### Density of InBiTeS2 (Imm2) and the pressure required for a given value

Calculations with PBE in the unnamed code are carried out at several values of the pressure until the density of InBiTeS2 (Imm2) lies within 0.090 g/cm³ of 5.536 g/cm³. Runs can be performed only at 0, 1, 2 and 4 GPa.

At 0 GPa, the starting point, the result is 4.362 g/cm³. The last value was too low, and pressure raises the density. Accordingly, 1 GPa is tried next and yields 5.035 g/cm³. The straight line through the two most recent results meets the target at about 1.7 GPa. The nearest possible setting is 2 GPa, and it gives 5.589 g/cm³. The target of 5.536 g/cm³ is met at 2 GPa, with 5.589 g/cm³, after three runs.